### Matching a wanted work function within films with (100) faces that contain phosphorus

Among 11 films with (100) faces that contain phosphorus, one with a work function of 4.681 eV (tolerance 0.040 eV) is sought. Each candidate is calculated separately, PBEsol in VASP.

Each candidate's mean nearest-neighbour distance is already known from earlier calculations, as listed below.

| candidate | crystal structure | film | mean nearest-neighbour distance (Å) |
|---|---|---|---|
| ZrNiP2(100) | P4/nmm | 7.2 Å | 2.37 |
| GaRu2P(100) | P2_1 | 14.1 Å | 2.33 |
| FeCo2WP2(100) | Pmn2_1 | 3.6 Å | 2.27 |
| P3N5(100) | Imm2 | 5.2 Å | 1.57 |
| Ru2AsP(100) | Pmn2_1 | 8.0 Å | 2.33 |
| YNi2P2(100) | I4/mmm | 5.7 Å | 2.33 |
| TaP2(100) | C2/m | 7.7 Å | 2.39 |
| CrP(100) | – | 8 Å, P at the surface | 2.28 |
| In2SbP(100) | – | 12 Å, P at the surface | 2.81 |
| CrMoP4(100) | – | 7 Å, Mo at the surface | 2.34 |
| SrSnP(100) | P4/nmm | 10.8 Å | 2.63 |

Among films with (100) faces that contain phosphorus, a larger mean nearest-neighbour distance has mostly gone with a smaller work function in earlier results. The search uses this to pick candidates.

ZrNiP2(100) is calculated first and gives 4.543 eV.

The result is too low. Moving to a smaller mean nearest-neighbour distance, GaRu2P(100) at 2.33 Å gives 4.678 eV.

This crystal matches the target within the tolerance, which ends the search after two runs.